Aim of this experiment: find the biaxial strain in the (10-10) plane that brings the band gap of Zn2GeSnO6 (R3) to 1.56 eV (tolerance 0.03 eV). Method: revPBE+D3(BJ), as implemented in SIESTA. The calculations used structures that had first been relaxed with PBE. Each run must use one of the settings -3, -1.5, 0, +1.5 and +3 %. Other settings are not available.

The first run, at 0 %, gives 1.31 eV.

That is too low. With one run we cannot tell which way to go, so a second run is made at +3 %. It gives 0.89 eV.

The last two runs, joined by a straight line, point to roughly −1.8 %. At −1.5 %, the nearest setting available, the result is 1.44 eV.

Drawing a straight line through the last two results, we expect the target near −2.5 %. The closest setting we can use is −3 %. It gives 1.55 eV.

That meets the target of 1.56 eV: at −3 % the result is 1.55 eV. The search took four runs.

The table that follows records each run in turn, in the order of execution.

| strain (%) | band gap (eV) |
|---|---|
| 0 | 1.31 |
| 3 | 0.89 |
| −1.5 | 1.44 |
| −3 | 1.55 |